# Step by step: matching a target mean nearest-neighbour distance among crystals that contain sulfur

The task is to pick, from 14 crystals that contain sulfur, a crystal whose mean nearest-neighbour distance is 3.09 Å, give or take 0.03 Å. Each candidate is calculated in turn with rSCAN, using VASP 6.6.1. For each candidate, the mean atomic mass is already available. The table below lists it.

<table>
<tr><th>candidate</th><th>structure</th><th>mean atomic mass (u)</th></tr>
<tr><td>TiSO5</td><td>Pnma</td><td>23</td></tr>
<tr><td>CaPbS2</td><td>R-3m</td><td>78</td></tr>
<tr><td>MgZn3Se2S2</td><td>P3m1</td><td>55</td></tr>
<tr><td>HfSnS4</td><td>Cmmm</td><td>71</td></tr>
<tr><td>Hg2TeS</td><td>P3m1</td><td>140</td></tr>
<tr><td>Hg3SeS2</td><td>P3m1</td><td>124</td></tr>
<tr><td>BeCd2Te2S</td><td>I-4m2</td><td>87</td></tr>
<tr><td>Pb3Te2S</td><td>I4/mmm</td><td>151</td></tr>
<tr><td>Pb2SeS</td><td>R-3m</td><td>131</td></tr>
<tr><td>Mg2Zn2SeS3</td><td>Amm2</td><td>44</td></tr>
<tr><td>In2TeS</td><td>Fmmm</td><td>97</td></tr>
<tr><td>CdHgSeS</td><td>P3m1</td><td>106</td></tr>
<tr><td>NaLaTi2S6</td><td>Amm2</td><td>45</td></tr>
<tr><td>PtS</td><td>P4_2/mmc</td><td>114</td></tr>
</table>

Earlier results for crystals that contain sulfur show that those with a higher mean atomic mass mostly have a larger mean nearest-neighbour distance as well. We can use this to guide our choice among the candidates.

To begin, we calculate In2TeS and obtain a mean nearest-neighbour distance of 2.83 Å.

Too low. So the next pick has a higher mean atomic mass. Hg3SeS2, with 124 u, gives 2.59 Å.

This is further from the target than before, which the rule of thumb did not predict for Hg3SeS2. Clearly, other things besides the mean atomic mass play a part. We keep searching. Since the value is too low, a crystal with a higher mean atomic mass is chosen next. This is Pb3Te2S, with 151 u, and it gives 3.07 Å.

We can stop here: this crystal meets the target of 3.09 Å.